The task was to set the share of Si replaced by Sn so that SiGe (zinc blende) had a transverse speed of sound of 4.04 km/s, within 0.08 km/s. Calculations with r2SCAN in VASP 6.6.1 answered it. The answer had to come from runs at 0, 25, 50, 75 and 100 %. Those were the only settings allowed.

First we tried 50 %. That gave 3.10 km/s. The value lay below the target. One run could not tell us which way to move. At 75 %, we got 2.78 km/s. The direction was wrong. We tried 25 % instead, on the opposite side. The value was 3.49 km/s. We had moved the right way, though not enough. A run at 0 % gave 4.05 km/s. The result was close enough to the target of 4.04 km/s. The search ended after four runs.